## Matching a required formation energy within crystals of space group P4_2/mnm

Which of 8 crystals of space group P4_2/mnm has a formation energy of −0.773 eV/atom, within 0.020 eV/atom? Formation energy is calculated for one candidate at a time with PET-OMat-S in UPET.

For each candidate, the mean nearest-neighbour distance from earlier calculations is listed below.

```
candidate  mean nearest-neighbour distance (Å)
Ga3Ru                                     2.47
Nb2NiSe6                                  2.44
Tl3Ru                                     2.75
Al3Ru                                     2.45
In3Os                                     2.69
HfNi4P2                                   2.31
Ga3Re                                     2.52
In3Ru                                     2.69
```

Trend used for selection, valid for crystals of space group P4_2/mnm: a larger mean nearest-neighbour distance usually goes with a higher formation energy, according to earlier results.

Ga3Re is calculated first. Result: −0.093 eV/atom. This is too high, so a crystal with a smaller mean nearest-neighbour distance is next: Nb2NiSe6, with 2.44 Å. It gives −0.464 eV/atom. Above target. A candidate with a smaller mean nearest-neighbour distance is taken: HfNi4P2, mean nearest-neighbour distance = 2.31 Å, giving −0.783 eV/atom. This is the crystal being searched for, and the search ends.